The task is to find the biaxial strain in its plane at which InTe (single layer) has a film height of 5.507 Å, within 0.009 Å. Calculations with PBE in VASP provide the answer. Only the settings -2, -1, 0, +1 and +2 % are available for runs.

Run one uses 0 % and returns 5.594 Å.

Too high, and with only one point you cannot tell the direction. The next run, at +2 %, gives 5.507 Å. That meets the target within the tolerance. The search ends here, after two runs.